Which of 15 crystals of space group R-3m has a transverse speed of sound of 2.7 km/s, within 0.2 km/s? The transverse speed of sound is calculated with PET-MAD-S 1.6 in UPET, one candidate at a time. The mean nearest-neighbour distance of each candidate is known from earlier calculations. The values are listed below.

| candidate | mean nearest-neighbour distance (Å) |
|---|---|
| TiVSi2 | 2.455 |
| TaV2B6 | 1.933 |
| Zr2Nb3N5 | 2.234 |
| LiAg4Sb2 | 2.848 |
| YAl4N5 | 2.093 |
| Al4GaN5 | 2.029 |
| MgPbS2 | 2.740 |
| W2Mo5 | 2.730 |
| CsRbH2 | 3.045 |
| GaIn4N5 | 2.272 |
| Sc4InN5 | 2.248 |
| MgPb3Se4 | 2.975 |
| InCuO2 | 1.919 |
| Ga2TeS | 2.739 |
| Pb5Te2S3 | 3.062 |

Among crystals of space group R-3m, earlier results link a larger mean nearest-neighbour distance to a lower transverse speed of sound in most cases. This guides the search. Sc4InN5 is calculated first. It gives 5.2 km/s. The result is too high. We turn to a larger mean nearest-neighbour distance and choose LiAg4Sb2 (2.848 Å). It yields 1.0 km/s. A straight line through the last two results puts the target at a mean nearest-neighbour distance of about 2.605 Å. Of the crystals left, W2Mo5 comes nearest, with 2.730 Å. It gives 2.8 km/s. This is the crystal that was looked for. The search took three runs.